This search goes through 11 crystals that contain gallium to find one with a longitudinal speed of sound of 4.54 km/s, within 0.09 km/s. The longitudinal speed of sound is calculated with PET-MAD-S 1.6 in UPET 0.3.1, one candidate at a time.

Here is the mean nearest-neighbour distance of every candidate, taken from earlier calculations:

```
candidate	structure	mean nearest-neighbour distance (Å)
NaGaF4	Cmcm	1.9535
GaIn3As4	P-43m	2.5440
Y5GaN6	Cm	2.1888
GaIn6Sb2As5	R3m	2.6297
GaCuTeSe	P3m1	2.4476
AlGaRh2	Heusler	2.5867
Ga6Sb3As2P	Pm	2.4806
AlGa5As2P4	P3m1	2.3514
Ga2In2SbP3	R3m	2.4757
GaBP2	Cm	2.0722
ScGa2In3N6	Cm	2.0309
```

Among crystals that contain gallium, those with a larger mean nearest-neighbour distance have mostly shown a lower longitudinal speed of sound in earlier results. That rule guides the choice here.

Starting with Y5GaN6, the calculation yields 6.12 km/s. That is too high, so next is a crystal with a larger mean nearest-neighbour distance: Ga6Sb3As2P, at 2.4806 Å. It gives 4.48 km/s. That value is close enough to the target of 4.54 km/s, and this crystal is the one the search was after. It took two runs.